The aim here is to find, among 11 crystals that contain potassium, one with an elastic constant C33 of 61.83 GPa to within 10.00 GPa. Each candidate is calculated in turn using r2SCAN in VASP 6.6.1. Each candidate's formation energy has been calculated before, and the values are gathered here.

| candidate | formation energy (eV/atom) |
|---|---|
| KGeSb (P6_3mc) | -0.3302 |
| KTaO2 (P6_3/mmc) | -2.3128 |
| K4CdAs2 (R-3m) | -0.5534 |
| KLaTi2O6 (P4/mmm) | -3.3997 |
| KMg4As2P (P4/mmm) | -0.7907 |
| KSnSb (P6_3mc) | -0.4291 |
| KSn2AsBr2 (P-6m2) | -0.8308 |
| KLaHf2O6 (P4/mmm) | -3.6487 |
| K2PtCl4 (P4/mmm) | -1.5672 |
| KClO3 (R3m) | -0.8279 |
| KTlCl2 (P-3m1) | -1.6682 |

Earlier results for crystals that contain potassium show that those with a higher formation energy mostly have a lower elastic constant C33, which helps guide the choice here. We begin with KClO3, whose elastic constant C33 comes out as 18.66 GPa. That is too low, so we turn to a crystal with a lower formation energy: KSn2AsBr2, whose formation energy is -0.8308 eV/atom. It gives 60.99 GPa. This is the crystal we were looking for, so the search stops here.